The question is this. At what share of Sb replaced by As does the bulk modulus of Ga2SbP (P-4m2) reach 70 GPa, within 1 GPa? We answer it with r2SCAN calculations in the unnamed plane-wave code. The available settings are 0, 33.3, 66.7 and 100 %. No others can be run.

The first run is at 100 %. It gives 80 GPa. Starting at an extreme setting gave a value that was too high. Only one direction is now open. The next run uses 66.7 % and returns 75 GPa. Fit a straight line to the last two points. It meets the target at about 33 %. So the next run is at 33.3 %, the nearest setting, and gives 71 GPa. That lies within the tolerance. The search is complete after three runs.